Candidates from a set of 15 crystals that contain lanthanum are calculated in turn, with PBEsol in Quantum ESPRESSO, until one has a mean nearest-neighbour distance within 0.08 Å of 3.06 Å. The table gives the known mean atomic mass for every candidate.

| candidate | mean atomic mass (u) |
|---|---|
| Ba2LaNbO6 (Fm-3m) | 60.2 |
| Sr6Ca3La5 (Pm) | 95.8 |
| KLaNb2O6 (P4/mmm) | 46.0 |
| LaYO3 (P-3m1) | 55.2 |
| La2YScBe4O10 (P1) | 33.8 |
| LaScBe2O5 (Cc) | 31.3 |
| CaLa3 (Cu3Au type) | 114.2 |
| LiLaW2Se8 (I-4) | 95.4 |
| RbLaTiO4 (I4mm) | 48.0 |
| RbLaSi2O6 (P4/mmm) | 37.7 |
| LaCu2Si2 (Fmmm) | 64.4 |
| LaAlO3 (R-3) | 42.8 |
| La2Cu2PbO6 (I4/mmm) | 64.4 |
| RbLaSe2 (R-3m) | 95.6 |
| LaScAlBiO6 (R3) | 51.6 |

Previous results for crystals that contain lanthanum relate the two properties. Those with a higher mean atomic mass mostly have a larger mean nearest-neighbour distance, and this directs the choice. The calculation for RbLaSi2O6, the first candidate, yields 1.98 Å. A value below the target calls for a higher mean atomic mass. The choice is RbLaSe2, whose mean atomic mass is 95.6 u, and its result is 3.11 Å. This crystal fulfils the condition. The search ends after two runs.